Adjusting pressure to reach a chosen Debye temperature in AlN (wurtzite)

The question was at which pressure the Debye temperature of AlN (wurtzite) came to 916.5 K, within 0.4 K. This was answered by PBEsol calculations in VASP 6.6.1. Settings available for the runs: 0, 5, 10, 15 and 20 GPa. Nothing in between could be run.

First run at 0 GPa: 917.4 K. The result of the first run, made at an end of the range of settings, was too high. That left only the settings on one side. 5 GPa was tried next and gave 916.5 K. This result was close enough to the target of 916.5 K, within the tolerance, and the search was finished.